## A worked search through crystals that contain sulfur for a given minimum direct gap

The question is which of 11 crystals that contain sulfur has a minimum direct gap of 1.9 eV, within 0.2 eV. It is answered by calculating the minimum direct gap of the candidates one by one, with HSE06 in VASP 6.6.1. The crystal structures used here had been relaxed beforehand with a different method, PBEsol. The table below gives the known mean atomic mass of all candidates.

| candidate | mean atomic mass (u) |
|---|---|
| CdHg2S3 (P3m1) | 102 |
| PbS2O5 (P2_1/c) | 44 |
| In2AgAuS4 (P222_1) | 83 |
| BiSbS3 (C2) | 85 |
| Zn4PbS5 (R3m) | 63 |
| In2Au2Te3S (C2) | 130 |
| Ba3SeS2 (P-3m1) | 93 |
| Au3PS4 (Pmn2_1) | 94 |
| ZnS (wurtzite) | 49 |
| HfSO (P2_13) | 76 |
| Zn4CdS5 (I-4m2) | 53 |

For crystals that contain sulfur, the mean atomic mass and the minimum direct gap have mostly moved in opposite directions in earlier results: a higher mean atomic mass went with a smaller minimum direct gap. The next candidate is chosen on this basis.

1. First, In2Au2Te3S is calculated, and a value of 0.6 eV is found.
2. The value is too low. The next candidate is therefore CdHg2S3, whose mean atomic mass of 102 u is lower, and 0.9 eV is found for it.
3. A lower mean atomic mass should bring the value up, so BiSbS3 is chosen, with 85 u. Its result is 1.9 eV.

This crystal is therefore the one that was looked for, and the search is complete.